We want to find which of 13 crystals that contain caesium has a band gap of 2.54 eV, within 0.20 eV. We calculate the band gap for one candidate at a time with PBE0@PBE in GPAW. We first relax all structures with PBE and then carry out the calculations on them.

Each candidate comes with a known mean atomic mass, listed in the table below.

```
candidate             mean atomic mass (u)
Cs2IF (R-3m)                           103
Cs2NaBiF6 (Fm-3m)                       61
Cs2Zn2Br3Cl3 (P-6m2)                    74
CsTlPb2F6 (R3)                          87
Cs2RbF3 (I4/mmm)                        68
CsMgCl3 (P6_3/mmc)                      53
CsAgH4SO5 (Cm)                          30
Cs2Al2SO3 (R-3m)                        50
CsGeI3 (P4/mbm)                        117
Cs2PtI3Cl3 (R3m)                       105
Cs2InAgCl6 (Fm-3m)                      70
Cs2O (R-3m)                             94
Cs4HI2F (Cmmm)                         101
```

Among crystals that contain caesium, a higher mean atomic mass mostly goes with a smaller band gap, according to earlier results. This guides which candidate I pick next.

1. The search opens with Cs2NaBiF6, which gives 7.22 eV.
2. To bring the result down, we look for a crystal with a higher mean atomic mass. Cs2PtI3Cl3, at 105 u, gives 2.74 eV.

That is close enough to 2.54 eV, and the search ends with this crystal.